We search 11 crystals of four elements for one with a formation energy of −2.925 eV/atom, give or take 0.100 eV/atom, running MACE-MPA-0 in MACE 0.3.16 for one candidate at a time. The table lists the mean nearest-neighbour distance of every candidate, taken from earlier calculations.

```
candidate           mean nearest-neighbour distance (Å)
Ni2PtRuGe4 (Pm)                                    2.44
Ru2SnPbO6 (P4/mmm)                                 2.16
V2WMo2C5 (R-3m)                                    2.13
Li2ZrSiO5 (P4/nmm)                                 1.82
HfGaNi2As (I4mm)                                   2.45
Ca4SbAsO (I4mm)                                    2.62
ZnCdSn2Sb4 (I-4)                                   2.74
LaScAl2O6 (R32)                                    1.98
RbScCuN2 (P-4m2)                                   2.30
HfSiGe2O8 (C2)                                     1.72
Li4InAg2Bi (R3m)                                   2.85
```

The choice follows a trend from earlier results: in crystals of four elements, the mean nearest-neighbour distance and formation energy mostly rise together, so a larger mean nearest-neighbour distance points to a higher formation energy.

Starting candidate Ni2PtRuGe4. Result: −0.339 eV/atom. We need a lower value and turn to Li2ZrSiO5, with a smaller mean nearest-neighbour distance of 1.82 Å. It returns −2.902 eV/atom. That matches −2.925 eV/atom, and the search ends with this crystal after two runs.